The aim here is to find the isotropic strain at which the pressure of Cs2AgBiBr6 (Fm-3m) reaches 2.47 GPa, within 0.10 GPa. This is done with calculations using PBE in the unnamed plane-wave code. Calculations can only be carried out at the following settings: -3, -2.25, -1.5 and −0.75 %.

Starting at −2.25 %, the calculated value is 1.69 GPa. Because compressing the lattice raises the pressure, and the value at this point is too low, it makes sense to move to −3 %. This run gave 2.42 GPa. This result is close enough to the target of 2.47 GPa, and the search stops after two runs.